# Finding a wanted density among crystals that contain zirconium

The search covers 9 crystals that contain zirconium. The goal is a density of 5.95 g/cm³ within 0.10 g/cm³, calculated for each candidate in turn with SevenNet-0 in SevenNet.

The table below lists the mean atomic mass of every candidate, which is already known.

| candidate | structure | mean atomic mass (u) |
|---|---|---|
| ZrHf5N6 | C2/m | 89.0 |
| Zr2Hf2C | P4/mmm | 110.3 |
| Zr4TaC5 | I4/mmm | 60.6 |
| ZrTi2NbN4 | P4/mmm | 42.0 |
| Ba3Zr2HfO9 | Cmmm | 61.1 |
| Zr2TiSn3O9 | Amm2 | 48.7 |
| ZrNiP2 | P4/nmm | 53.0 |
| Zr4H3F | I-42m | 48.4 |
| Zr3Hg | Pm-3n | 118.6 |

Past results for crystals that contain zirconium guide the search. In these crystals a higher mean atomic mass mostly means a higher density. The first candidate is Zr2TiSn3O9, and its density comes out as 5.59 g/cm³. Too low, so you choose ZrNiP2, whose mean atomic mass is higher at 53.0 u. The calculation gives 6.00 g/cm³. That matches the target of 5.95 g/cm³, and the search ends after two runs.